Runs with r2SCAN in VASP 6.6.1 are used to locate the pressure at which the volume per atom of TiSi (Cmmm) equals 13.69 Å³, within 0.03 Å³. The calculations can be done at 0, 2.5, 5 and 7.5 GPa and at no other settings.

Initial setting 0 GPa. Result: 14.40 Å³. Value too high at this point. Because pressure lowers the volume per atom, the correction points toward 5 GPa. Run at 5 GPa: 13.92 Å³. From a linear estimate through the last two points, the target lies at about 7.4 GPa. The nearest setting available is 7.5 GPa, which gives 13.71 Å³. That meets the target 13.69 Å³ within tolerance. Search stopped after three runs.